A screen of point defects in crystals that contain nitrogen for a chosen change in volume per atom

The goal is a change in volume per atom of 3.354 %, within 0.200 %, among 10 point defects in crystals that contain nitrogen. Each candidate is calculated in turn, using CHGNet 0.3.0 in the chgnet package.

Below, each candidate is listed with its distance to the site's neighbours from earlier calculations.

```
candidate	crystal structure	defect	mean distance to neighbours (Å)
YSc2InN4	P4mm	25% Zr, −0.75% biaxial strain in the (001) plane	2.27
ZnSiN2	R3m	Cu-doped, −1% biaxial strain in the (0001) plane, cell of 28 atoms	2.00
GaN	wurtzite	C-doped, cell of 36 atoms	1.95
CuBC4N4	P-43m	Pb-doped, cell of 40 atoms	2.54
ScInN2	P3m1	Ge-doped, cell of 36 atoms	2.14
InN	wurtzite	Se-doped, cell of 36 atoms	2.67
Al3GaP2N2	Pm	Sb-doped, cell of 32 atoms	2.60
Al7InN8	P3m1	14.3% Cd	2.22
Si3N4	P6_3/m	Mn-doped, cell of 42 atoms	1.83
Hf2Ti3CN4	R3m	6.25% S	2.37
```

For point defects in crystals that contain nitrogen, earlier results mostly pair a larger distance to the site's neighbours with a larger change in volume per atom. Candidates are picked with this in mind.

1. We start with Ge-doped ScInN2, which gives −0.719 %.
2. Since the result falls short, the next pick has a larger distance to the site's neighbours: Se-doped InN at 2.67 Å, yielding 3.382 %.

The search is therefore over: this crystal meets 3.354 %.